Which of 9 crystals of three elements has an effective electron mass of 0.346 mₑ, within 0.009 mₑ? We calculate the effective electron mass with mBJ in VASP, one candidate at a time. The structures used here come from an earlier relaxation with PBE.

For each candidate, the band gap is already known from earlier calculations. The values are collected in the following table.

| candidate | band gap (eV) |
|---|---|
| Ga3InO6 (R3) | 3.87 |
| GaBiO3 (P6_3/mmc) | 2.57 |
| Mg2Zn3O5 (R3m) | 3.10 |
| ScIn3O6 (R3) | 3.80 |
| SnSiO4 (P2_1) | 4.53 |
| Cd2B2O5 (P-1) | 4.71 |
| Al3PN2 (Imm2) | 0.68 |
| YAlN2 (Ima2) | 2.67 |
| ZrGe2N4 (R3m) | 1.76 |

Earlier results for crystals of three elements show that those with a larger band gap mostly have a larger effective electron mass as well. We use this to guide the choice among the candidates. First up is ScIn3O6. Its effective electron mass is 0.370 mₑ. The result is above the target. We therefore move to a smaller band gap and try Mg2Zn3O5 (3.10 eV), which gives 0.388 mₑ. Here the rule of thumb did not hold, since Mg2Zn3O5 moved the result away from the target. The band gap is only part of the picture, and the search continues. We are too high, which points to a crystal with a smaller band gap. With 2.67 eV, YAlN2 fits, and it gives 0.350 mₑ. This is the crystal we were looking for.